## Progress on adjusting biaxial strain in the (0001) plane to bring the volume per atom of ZnO (wurtzite) to a target value

At which biaxial strain in the (0001) plane does ZnO (wurtzite) reach a volume per atom of 11.89 Å³, within 0.01 Å³? We settle this with Tersoff calculations done in LAMMPS. Only the settings -0.8, 0, +0.8 and +1.6 % are available for runs.

At +1.6 %, the starting point, the result is 11.99 Å³.

Our current value was too high. Physics helps here: stretching a crystal usually gives it more volume. That fixes the side of the next setting, +0.8 %, and the run there gave 11.89 Å³. This result is inside the tolerance, so the search is complete.